Which of these 10 crystals that contain cadmium has a band gap of 0.9 eV, within 0.1 eV? Each candidate is calculated in turn, with PBE in VASP 6.6.1.

We start from known values. Earlier calculations give the following formation energy for the candidates:

| candidate | formation energy (eV/atom) |
|---|---|
| Zn2In2CdO6 (R3m) | -1.36 |
| Cd3HgO4 (Pm-3m) | -0.79 |
| Mg2Zn3Cd2Se7 (R3m) | -0.82 |
| Mn2CdTe3 (P-6m2) | -0.17 |
| Zn2Cd4TeS5 (P3m1) | -0.62 |
| Zn2CdTe3 (Imm2) | -0.46 |
| CsYCdSe3 (Cmcm) | -1.38 |
| Cd4Te3S (P-4m2) | -0.48 |
| TiBeCdPb2 (P4/nmm) | 0.36 |
| ZrCd2 (I4/mmm) | -0.12 |

Earlier data on crystals that contain cadmium help here. Those with a higher formation energy tend to have a smaller band gap. So the formation energy points to the next candidate.

1. The first candidate is Mn2CdTe3. Its band gap comes out at 0.0 eV.
2. The result is below the target. So the next pick is Mg2Zn3Cd2Se7, with a lower formation energy of -0.82 eV/atom. It gives 0.8 eV.

The result is within the tolerance. The search ends with this crystal.